Which biaxial strain in the (001) plane yields the wanted density for Nb3W2Mo2 (Fmm2)

The density of Nb3W2Mo2 (Fmm2) should come to 11.98 g/cm³, within 0.01 g/cm³. The biaxial strain in the (001) plane that achieves this is sought with PBEsol in Quantum ESPRESSO. Runs are possible only at 0, +0.75, +1.5 and +2.25 %.

The first run, at 0 %, gives 12.23 g/cm³. So far the result is too high, and stretching a crystal usually lowers its density. That points to +0.75 %, which gives 12.15 g/cm³. The last two results, joined by a straight line, point to about +2.34 %. At +2.25 %, the closest setting, the value is 11.98 g/cm³. This lies within the tolerance. Done in three runs.

Listed here in chronological order are all the runs just described.

| strain (%) | density (g/cm³) |
|---|---|
| 0 | 12.23 |
| 0.75 | 12.15 |
| 2.25 | 11.98 |